# Which pressure puts the density of NaMnF4 (Cmmm) where we want it

We want the pressure at which NaMnF4 (Cmmm) has a density of 4.075 g/cm³, give or take 0.040 g/cm³. The runs below use PBEsol in VASP. You can't pick an arbitrary value here. Runs are possible only at 0, 5, 10, 15 and 20 GPa.

At 0 GPa the result is 3.317 g/cm³. The value so far is too low. Since pressure raises the density, the next setting to try is 10 GPa, and that gives 3.790 g/cm³. A linear estimate from the last two runs says about 16.0 GPa. So the next run is at 15 GPa, the nearest available, giving 3.957 g/cm³. Drawing a straight line through the last two points puts the target near 18.5 GPa. The closest setting I can use is 20 GPa, and it gives 4.102 g/cm³. That is within the tolerance, so the search stops here.